The aim is to find the share of Nb replaced by W at which the lattice parameter c of TaNbC2 (P-6m2) equals 5.725 Å to within 0.001 Å. Calculations were performed with r2SCAN in GPAW 26.7.0. Calculations are available only at 0, 33.3, 66.7 and 100 %.

Starting at 33.3 %, the calculation gives 5.722 Å. The result lies below the target. A second run at 100 %, needed to establish the direction, gives 5.706 Å.

The previous change moved the value away from the target. A run on the opposite side, at 0 %, gives 5.726 Å. The run at 0 % gives 5.726 Å, which meets the target of 5.725 Å. The search required three runs.